Target: a maximum gap near the Fermi level of 2.93 eV, within 0.06 eV, among 11 point defects in crystals that contain aluminium. Each candidate is calculated in turn with r2SCAN in the unnamed plane-wave code. Each candidate's distance to the site's neighbours, as obtained in earlier calculations, is given in the table.

```
candidate     crystal structure                      defect  mean distance to neighbours (Å)
YAlO3                       R32                     2.38% N                            2.099
AlN                 zinc blende   P-doped, cell of 54 atoms                            2.169
AlGaPN                   Pmn2_1                    12.5% Mn                            2.003
Al3GaO6                      R3  Si-doped, cell of 40 atoms                            1.840
YAl2N3                   P2_1/m   C-doped, cell of 24 atoms                            2.267
AlGa2N3                      R3  Ge-doped, cell of 48 atoms                            1.910
AlAgS2                     P3m1  Sn-doped, cell of 36 atoms                            2.630
ZnAlGaSe4                   I-4  Ge-doped, cell of 35 atoms                            2.542
AlGa2P3                    Imm2  Se-doped, cell of 30 atoms                            2.538
ScAlGa2In2N6                 Cm  Se-doped, cell of 36 atoms                            2.542
GaAlP2                      R3m                      25% Si                            2.314
```

Earlier results for point defects in crystals that contain aluminium show that those with a larger distance to the site's neighbours mostly have a smaller maximum gap near the Fermi level, which guides the choice.

Ge-doped ZnAlGaSe4 comes first and gives 1.34 eV.

Since the value falls short of the target, C-doped YAl2N3 follows, with a smaller distance to the site's neighbours (2.267 Å) and a result of 1.57 eV.

Too low, so we move to a smaller distance to the site's neighbours: AlGaPN with 12.5% Mn, with 2.003 Å, gives 0.27 eV.

The rule of thumb fails for AlGaPN with 12.5% Mn, whose result moved away from the target. So the distance to the site's neighbours alone does not determine the outcome. The search continues. To raise the result, Si-doped Al3GaO6 is chosen for its smaller distance to the site's neighbours of 1.840 Å. It gives 5.52 eV.

A linear estimate from the last two results gives a distance to the site's neighbours of about 1.920 Å. The closest remaining candidate, Ge-doped AlGa2N3 at 1.910 Å, yields 2.93 eV.

This crystal satisfies the target within tolerance and is the one sought.